# Finding the biaxial strain in the (001) plane that gives Ti3Al4W9 (C2) a chosen mean nearest-neighbour distance

The biaxial strain in the (001) plane is varied for Ti3Al4W9 (C2). The aim is a mean nearest-neighbour distance of 2.5514 Å, with a tolerance of 0.0009 Å. MACE computes each run with MACE-MPA-0. Only the following settings can be computed: -0.8, 0, +0.8 and +1.6 %.

The first run is at 0 %. It gives 2.5613 Å.

The value so far is too high. We know that stretching a crystal usually moves its atoms apart. The next setting is therefore -0.8 %. It gives 2.5519 Å.

This is close enough. The search is complete after two runs.